Our question is which of 10 films with (010) faces has a band gap equal to 2.9 eV, within a tolerance of 0.1 eV. We answer it by calculating one candidate at a time, with r2SCAN in the unnamed code. Before we begin, it is helpful to see the mean nearest-neighbour distance of each candidate. The values in the table come from earlier calculations.

```
candidate         crystal structure                    film  mean nearest-neighbour distance (Å)
Cd2Ag3BiO6(010)                C2/m                   5.1 Å                                 2.09
MgWO4(010)                     P2/c                   5.8 Å                                 1.84
HfSiO4(010)                    Cmmm                  13.0 Å                                 1.84
Sc2Nb2AgAu(010)                  Cm                   6.1 Å                                 2.72
Sc4AlInN6(010)                 C2/m                   4.7 Å                                 2.13
Ti4Si2GePb(010)                   –  7 Å, Pb at the surface                                 2.64
Sc2Ge2Te4Se(010)                 Cm                  11.5 Å                                 2.71
Al5Ni2Cu3(010)                   Cm                   8.0 Å                                 2.42
Li2O(010)                      Pnma                   4.6 Å                                 1.82
NiCu2(010)                     Immm                  10.6 Å                                 2.46
```

Earlier results for films with (010) faces show that those with a larger mean nearest-neighbour distance mostly have a smaller band gap. We use this trend to guide our choice. The first candidate is Sc2Nb2AgAu(010), with a calculated band gap of 0.0 eV. This is too low, so we next choose a crystal with a smaller mean nearest-neighbour distance: Cd2Ag3BiO6(010), whose mean nearest-neighbour distance is 2.09 Å. It gives 0.4 eV. The result falls short of the target. Following the rule of thumb, we move to a smaller mean nearest-neighbour distance and calculate Li2O(010), whose mean nearest-neighbour distance is 1.82 Å. The result is 2.9 eV. Its value matches the target of 2.9 eV within the tolerance, so this crystal is the one we sought.